We search among 12 crystals that contain tin for one with a volume per atom of 15.1 Å³ within 0.8 Å³, computing one candidate after the other with AM05 in SIESTA 5.4.2.

The table below lists the known mean atomic mass of each candidate.

```
candidate         structure  mean atomic mass (u)
Si10Ge5Sn                P1                  47.7
Si12GeSn                R3m                  37.7
LaNbSn2O6              C2/m                  56.5
CuAu3Sn4              P-3m1                 141.2
CsSnI3     cubic perovskite                 126.5
SnTe              rock salt                 123.2
Si5GeSn2                 P1                  56.3
Ni4GeSn               P-6m2                  71.0
Ge5SnPb4                I-4                 131.1
SnPbBiAs                R3m                 152.5
SnSiO4               C222_1                  35.1
SrSnO3     cubic perovskite                  50.9
```

To choose candidates, we use a trend from earlier results: among crystals that contain tin, a higher mean atomic mass mostly comes with a larger volume per atom.

The first candidate is SrSnO3, and its volume per atom comes out as 13.7 Å³. The value lies below the target, so the next candidate has a higher mean atomic mass: LaNbSn2O6 at 56.5 u, giving 15.6 Å³. This meets the target 15.1 Å³, so this crystal is the one we look for. The search ends after two runs.